**A search for a set band gap across crystals that contain germanium**

The task is to find which of 13 crystals that contain germanium has a band gap of 2.394 eV, within 0.100 eV. We calculate the band gap one candidate at a time with rSCAN in GPAW. These calculations use structures previously relaxed with PBEsol.

The table below lists the known mean atomic mass of each candidate.

```
candidate,mean atomic mass (u)
SiGeSn2O8 (Cmmm),39
NaGaGe2O6 (C2/c),33
NaLiGeTeO6 (R3),33
SiGe (P-6m2),50
Si2GeN4 (Imma),26
ZrAgGe (I4/mmm),91
LuVGe4 (F222),86
Si6Ge7Pb2C (P3m1),69
TaVSi2Ge2 (C2),72
ZrTaSi2Ge2 (C2),79
Si7Ge9 (Pm),53
Zr2SiGeO8 (I-4),34
V6GeSn (P-6m2),62
```

Earlier results for crystals that contain germanium show that a higher mean atomic mass mostly goes with a smaller band gap. This guides the choice of the next candidate. The first calculation, for LuVGe4, returns a band gap of 0.000 eV. Below target. Next comes Si7Ge9, with a lower mean atomic mass (53 u), and the result is 0.464 eV. That is too low, so the next candidate has a lower mean atomic mass: Si2GeN4, at 26 u. It gives 2.409 eV. The result lies within the tolerance, so this is the crystal we look for, found after three runs.